Films that contain niobium: a search on density of states near the Fermi level

Question: which of 13 films that contain niobium has a density of states near the Fermi level of 0.435 states/eV per atom, within 0.040 states/eV per atom? We calculate the density of states near the Fermi level one candidate at a time, using PBEsol in the unnamed code. The table below shows the mean nearest-neighbour distance for each candidate. These values come from earlier calculations.

| candidate | crystal structure | film | mean nearest-neighbour distance (Å) |
|---|---|---|---|
| Nb8Au(101) | I4/mmm | 12.7 Å | 2.72 |
| NbSi2(11-20) | P6_422 | 8.7 Å | 2.54 |
| TaNbRu2(110) | P4/mmm | 6.4 Å | 2.64 |
| NbO(110) | – | 8 Å, Nb at the surface | 2.05 |
| NbB2(10-11) | P6/mmm | 12.5 Å | 1.97 |
| Ta2NbTe6(010) | C2/m | 3.6 Å | 2.66 |
| Nb4WMo5(110) | P4/mmm | 6.8 Å | 2.70 |
| Nb4Sn3(101) | I4/mmm | 7.0 Å | 2.74 |
| TiNbC2(110) | P4/mmm | 8.8 Å | 2.12 |
| NbVO4(100) | Imm2 | 7.9 Å | 1.83 |
| NbWMo(001) | – | 10 Å, Mo at the surface | 2.70 |
| TaNb3V2C6(100) | C2/m | 4.6 Å | 2.08 |
| YNbN2(11-20) | P6_3/mmc | 6.3 Å | 2.11 |

Earlier results for films that contain niobium show a trend. Those with a larger mean nearest-neighbour distance mostly have a higher density of states near the Fermi level. We use this to guide the choice.

1. The search begins with TaNbRu2(110), which gives 0.826 states/eV per atom.
2. Above target. The next choice is TiNbC2(110), with a smaller mean nearest-neighbour distance of 2.12 Å. Its result is 0.247 states/eV per atom.
3. The value falls short. NbSi2(11-20) has a larger mean nearest-neighbour distance, namely 2.54 Å. We calculate it and get 0.349 states/eV per atom.

Status: finished, no crystal found. From the results and the search rule, the wanted crystal would need a mean nearest-neighbour distance from 2.54 Å to 2.64 Å. No remaining candidate has a mean nearest-neighbour distance in that span. The closest value was the one for NbSi2(11-20), at 0.349 states/eV per atom.